This search asks which of 11 films with (110) faces reaches a net spin moment per atom of 1.1 μB, within 0.1 μB. The net spin moment per atom is computed for a single candidate at each step, with LDA in Quantum ESPRESSO.

From earlier calculations we already know the mean nearest-neighbour distance of each candidate:

| candidate | crystal structure | film | mean nearest-neighbour distance (Å) |
|---|---|---|---|
| Co(110) | fcc | 7.4 Å | 2.322 |
| TiMnCo2(110) | Heusler | 6.0 Å | 2.379 |
| Mg3Ni2O5(110) | – | 8 Å, Ni at the surface | 1.849 |
| VAlFeCo(110) | F-43m | 4.0 Å | 2.242 |
| MnCrGe2(110) | Heusler | 4.1 Å | 2.529 |
| MnFe2Si(110) | Heusler | 7.7 Å | 2.316 |
| MnFe2Ni(110) | P4/mmm | 3.4 Å | 2.388 |
| MnCo2Si(110) | Heusler | 7.8 Å | 2.323 |
| Fe2CoCu(110) | Pmmm | 6.0 Å | 2.391 |
| ZnNi2O3(110) | – | 9 Å, Zn at the surface | 1.996 |
| MnS(110) | rock salt | 5.1 Å | 2.267 |

In earlier results for films with (110) faces, mean nearest-neighbour distance and net spin moment per atom mostly rise together: a larger mean nearest-neighbour distance tends to mean a larger net spin moment per atom.

1. For VAlFeCo(110), the first candidate, we obtain 0.0 μB.
2. The value falls short, so we look for a larger mean nearest-neighbour distance. MnCrGe2(110) has 2.529 Å and gives 1.1 μB.

That lies close enough to 1.1 μB, so this is the crystal the search was meant to find.